This part of the report searches 13 crystals with the zinc-blende structure for one with a band gap of 1.312 eV, within 0.060 eV, and the band gap of each candidate is calculated in turn with PBE in PySCF. All calculations were done on structures that had previously been relaxed with r2SCAN.

Each candidate is listed below together with its mean atomic mass, which was known in advance.

\begin{tabular}{lr}
\hline
candidate & mean atomic mass (u) \\
\hline
TiC & 30 \\
MgO & 20 \\
InP & 73 \\
SnC & 65 \\
GaP & 50 \\
SiC & 20 \\
ZnSe & 72 \\
InAs & 95 \\
SiGe & 50 \\
PdSb & 114 \\
InSb & 118 \\
TiSb & 85 \\
ZrC & 52 \\
\hline
\end{tabular}

Among crystals with the zinc-blende structure, previous results suggest that when the mean atomic mass is higher, the band gap is mostly smaller, so this relation was used to select candidates. Starting with PdSb, the band gap comes out as 0.000 eV. As this is too low, a crystal with a lower mean atomic mass was needed, so ZnSe (mean atomic mass of 72 u) came next and gave 1.310 eV. That is within the tolerance, which identifies this crystal as the one being searched for.